# A search over the biaxial strain in the (100) plane for a desired volume per atom in MoB (Cmcm)

Calculations with HSEsol in the unnamed plane-wave code are used to find the biaxial strain in the (100) plane at which the volume per atom of MoB (Cmcm) matches 10.32 Å³, with a tolerance of 0.03 Å³. Runs were possible at 0, +1.2, +2.4 and +3.6 % only, and the discussion below is confined to these settings.

Beginning at 0 %, the first run returns 10.01 Å³.

At +1.2 %, the calculation gives 10.17 Å³. This setting was selected because the preceding value was too low and because stretching a crystal usually gives it more volume.

Drawing a straight line through the two most recent results, the target would be met at approximately +2.3 %. The calculation is therefore made at +2.4 %, the nearest available setting, and gives 10.34 Å³.

This is sufficiently close to the target value of 10.32 Å³, and the search ends here.